We search 12 crystals that contain indium for a bulk modulus of 82.1 GPa, within 2.0 GPa. Each candidate needs its own calculation. These use MACE-MPA-0 in MACE. Previous calculations provide the formation energy for all candidates. They are listed in the following table.

\begin{tabular}{lrr}
\hline
candidate & structure & formation energy (eV/atom) \\
\hline
In5CuO8 & F-43m & -1.51 \\
GaInSe3 & P6\_3/mmc & -0.41 \\
GaIn2As2P & P3m1 & -0.26 \\
NaSrIn3P4 & P-43m & -0.31 \\
AlGa2InSb4 & Pmm2 & -0.15 \\
Li2TmIn & Heusler & -0.27 \\
AlIn2As3 & P3m1 & -0.29 \\
AlGaIn3As3N2 & Cm & -0.21 \\
GaIn2Sb3 & C222\_1 & -0.13 \\
InAgSnO4 & Pmc2\_1 & -1.28 \\
Ga3In2Sb2As3 & Cm & -0.22 \\
Al2GaIn3Sb3As3 & Pmm2 & -0.21 \\
\hline
\end{tabular}

Earlier results for crystals that contain indium show a trend. Those with a higher formation energy mostly have a lower bulk modulus. We use this to choose the next candidate. The first calculation is for Al2GaIn3Sb3As3. It gives 50.3 GPa. Too low. We move to a lower formation energy and choose InAgSnO4 (-1.28 eV/atom). The result is 97.7 GPa. This is too high. So we pick a crystal with a higher formation energy: GaInSe3, with -0.41 eV/atom. It gives 53.9 GPa. Look at the range of formation energy that the search points to. It runs from -1.28 eV/atom to -0.41 eV/atom. This range follows from the results so far and from the rule that guided the search. None of the remaining candidates lies in it. Of all crystals tried in the three runs, InAgSnO4 came nearest, at 97.7 GPa. So the search ends without finding the wanted crystal.